This entry determines the share of Ni replaced by Pt at which the Young's modulus of Ni4W (I4/m) reaches 303 GPa, within 2 GPa, using PBEsol calculations in the unnamed plane-wave code. Calculations are available only at the following settings: 25, 50, 75 and 100 %.

At 100 %, the starting point, the result is 332 GPa. Too high a value at the very first setting, which lies at one end of the range, leaves settings on one side only. Of these, 75 % is tried next and gives 314 GPa.

A straight line through the last two runs reaches the target at about 60 %. The nearest available setting is 50 %, which gives 302 GPa. The search is complete after three runs, since the result lies within the tolerance.